Search over share of Al replaced by Ga for a set Debye temperature of Al2AsP (Pmn2_1)

Goal for Al2AsP (Pmn2_1): find the share of Al replaced by Ga that gives a Debye temperature of 376 K, to within 3 K. Runs are done in the unnamed plane-wave code at the PBEsol level. Calculations are limited to 0, 25, 50, 75 and 100 %.

Starting at 0 %, the calculation gives 443 K. With the first run at the end of the range and the result too high, the search can only go one way. 25 % comes next and gives 421 K. Drawing a straight line through the two latest results points to roughly 76 %. At 75 %, the nearest setting, the value is 389 K. A straight line through the last two runs reaches the target at about 95 %. The nearest available setting is 100 %, which gives 378 K. This meets the target of 376 K. Search ends.